Let's find the biaxial strain in the (100) plane at which the mean nearest-neighbour distance of CuAg5Sn2 (Pmm2) hits 2.818 Å, within 0.004 Å. We use VASP 6.6.1 with PBEsol for each run. The list of possible settings is short: -3, -2, -1 and 0 %. Nothing outside that list can be run.

A first run at −1 % gives 2.842 Å. The result is too high. It helps to recall that stretching a crystal usually moves its atoms apart. Following that, we try −2 %, which gives 2.817 Å. That is within the tolerance of the target, so the search ends here.